Finding the biaxial strain in the (10-10) plane that gives AlN (wurtzite) a chosen minimum optical phonon frequency

Here the minimum optical phonon frequency of AlN (wurtzite) should come out at 233 cm⁻¹, within 1 cm⁻¹. The unknown is the biaxial strain in the (10-10) plane. We search for it with PBEsol runs in VASP. Bear in mind that the runs are limited to 0, +1, +2 and +3 %.

A first calculation at 0 % gives 236 cm⁻¹. Starting at an extreme setting gave a value that was too high. Only one direction is now open. The next run uses +2 % and returns 229 cm⁻¹.

A linear estimate from the last two points puts the target near +0.9 %. We run at +1 %, the closest setting on offer, and get 232 cm⁻¹. This meets the target of 233 cm⁻¹. We stop here.